Using PBE in CP2K 2026.2, we determined the biaxial strain in the (001) plane required for the mean nearest-neighbour distance of Co3RuSi2Ge2 (Cm) to equal 2.350 Å within 0.002 Å. Runs are available at -3, -2, -1 and 0 % and at no other settings.

We began at 0 %, which yielded 2.370 Å. The current result was too high, and given that stretching a crystal usually moves its atoms apart, the appropriate next setting was -1 %. This run returned 2.357 Å. The last two results, joined by a straight line, point to about -1.5 %. A calculation at the nearest available setting, -2 %, gave 2.346 Å. No setting met the tolerance. The target of 2.350 Å lies between the results for -2 % and -1 %, which are neighbouring settings, but neither result is close enough. The nearer of the two is -2 %, with 2.346 Å, and linear interpolation between them places the target at about -1.6 %.

The following table gathers every run mentioned in this section, arranged in the order in which each was made.

```
strain (%)  mean nearest-neighbour distance (Å)
0                                         2.370
-1                                        2.357
-2                                        2.346
```